Choice of the biaxial strain in the (0001) plane for a wanted strain normal to the plane in WTeSe (P6_3mc)

The biaxial strain in the (0001) plane is sought at which the strain normal to the plane of WTeSe (P6_3mc) reaches -0.66 %, within 0.07 %. This is answered by calculations with r2SCAN+D3(BJ) in the unnamed plane-wave code. Runs are possible only at -1.5, -0.75, +0.75 and +1.5 %.

A first run at -1.5 % gives 0.66 %. +0.75 % is chosen next. The reason is that the current value is too high and a crystal that is stretched in a plane usually gets thinner across it. The run at +0.75 % gives -0.33 %. The last two runs are joined by a straight line. It meets the target at about +1.50 %. At +1.5 %, the nearest setting, -0.65 % is found. This is within the tolerance, and the search ends.